For ZrWS4 (P-6m2), the biaxial strain in the (0001) plane giving a strain normal to the plane of -0.3 % (within 0.1 %) is determined by PBE+D3(BJ) calculations in GPAW 26.7.0. Runs can be made at -2, -1, +1 and +2 % and at no other settings.

At +2 %, the first run yields -0.6 %. Because a crystal that is stretched in a plane usually gets thinner across it, a value that is too low points to the next setting, -1 %. It gives 0.3 %. Fitting a straight line to the last two runs puts the target near +1.0 %. At +1 %, the nearest available setting, the result is -0.3 %. The result is within tolerance, which ends the search after three runs.

Summary of all runs in order of execution:

```
strain (%)  normal strain (%)
2                        -0.6
-1                        0.3
1                        -0.3
```